# Finding the shear strain between [001] and [110] that gives ScInN2 (P4/mmm) its target minimum direct gap

The question for ScInN2 (P4/mmm) is at which shear strain between [001] and [110] its minimum direct gap reaches 1.244 eV, within 0.006 eV. We answer it with r2SCAN calculations in VASP 6.6.1. The settings available for runs are 0, +1.2, +2.4 and +3.6 %, and only those.

Starting point: +3.6 %, which gives 1.186 eV.

The starting run used an end-of-range setting, and the result undershot. Only one side is left to try, so +2.4 % comes next, with a result of 1.245 eV.

That is inside the tolerance, so the search stops here after two runs.

For the record, an interpolation between runs puts exactly 1.244 eV at about +2.42 %.